## Finding the biaxial strain in the (001) plane that gives La (fcc) a target product of resistivity and mean free path

The question here is at which biaxial strain in the (001) plane the product of resistivity and mean free path of La (fcc) reaches 6.64 ×10⁻¹⁶ Ω m², within 0.03 ×10⁻¹⁶ Ω m², and we answer it with PBEsol calculations in the unnamed code. Because runs can only be done at -2, -1, 0, +1 and +2 %, the question has to be settled at one of these settings.

Starting from 0 %, the result is 6.80 ×10⁻¹⁶ Ω m². Since the value is too high and one point alone gives no direction, we try -1 % next, which yields 6.79 ×10⁻¹⁶ Ω m².

That moved in the right direction without reaching the target, so we continue to -2 % and get 6.66 ×10⁻¹⁶ Ω m². This meets the tolerance, and the search is finished.

Taken together, the calculations above make up the following sequence of runs.

```
strain (%)  resistivity × mean free path (×10⁻¹⁶ Ω m²)
0                                                 6.80
-1                                                6.79
-2                                                6.66
```